Here we search among 13 crystals that contain niobium for a crystal with a volume per atom of 13.45 Å³, give or take 0.30 Å³. Each candidate is calculated separately with PBE in VASP 6.6.1. We already know the mean atomic mass for all candidates, and it is listed below.

| candidate | structure | mean atomic mass (u) |
|---|---|---|
| Zr2Nb3N5 | C2/m | 53.12 |
| NbVSi4 | P2 | 42.70 |
| NbAl2Ni9 | P4/mmm | 56.26 |
| NbWC | R3m | 96.25 |
| TaNb2WC2 | P3m1 | 95.77 |
| Nb6Ni16Ge7 | Fm-3m | 69.14 |
| Nb8As5P3 | P1 | 75.67 |
| Nb2MoSi4Ge2 | Cm | 59.93 |
| Hf4NbAlC6 | C2 | 75.49 |
| TaNbBi2 | C2 | 172.95 |
| Ti2TaNbAl4Ru8 | I4/mmm | 80.38 |
| Hf3NbO8 | P2/m | 63.03 |
| TaNb3Sb2As2 | Cm | 106.63 |

A helpful pattern comes from earlier results for crystals that contain niobium: when the mean atomic mass is higher, the volume per atom is mostly larger too. We use this to decide where to look. To get started, we calculate Hf4NbAlC6 and obtain 11.96 Å³. This is too low, so we next try a crystal with a higher mean atomic mass: TaNb2WC2, whose mean atomic mass is 95.77 u. It gives 13.70 Å³. Since this result falls within the tolerance, we have found the crystal that matches 13.45 Å³, after two runs.